Which of the 11 films with (11-20) faces has a surface energy of 1.8 J/m², to within 0.1 J/m²? Calculations with PBEsol in the unnamed plane-wave code answer this, taking one candidate at a time. Known mean nearest-neighbour distance of the candidates (earlier calculations):

```
candidate           crystal structure    film  mean nearest-neighbour distance (Å)
Ga5AsP4(11-20)                    R3m   7.8 Å                                2.343
Mg2Zn2CdS5(11-20)                 R3m   7.9 Å                                2.329
Cs2TiBr3Cl3(11-20)                R3m  11.1 Å                                2.660
CoSe(11-20)                 NiAs type   3.5 Å                                2.301
Zn5Te3S2(11-20)                   R3m   6.1 Å                                2.400
TaSiC2(11-20)                    P3m1   6.4 Å                                1.897
Ga2InSb2As(11-20)                P3m1   6.5 Å                                2.593
Na3I2Br(11-20)                  P-6m2   4.3 Å                                2.924
ZrHfCN(11-20)                     R3m   4.9 Å                                2.181
W2SiGe(11-20)                   P-6m2   6.3 Å                                2.503
Si2GeC(11-20)                     R3m   3.4 Å                                1.990
```

In earlier results for films with (11-20) faces, the surface energy mostly falls as the mean nearest-neighbour distance rises: a larger mean nearest-neighbour distance goes with a lower surface energy. The candidates are chosen accordingly. Na3I2Br(11-20) is calculated first. Its surface energy is 0.1 J/m². The result falls short of the target. The next candidate has a smaller mean nearest-neighbour distance: W2SiGe(11-20) (2.503 Å), giving 1.8 J/m². This crystal is the one sought, and the search ends after two runs.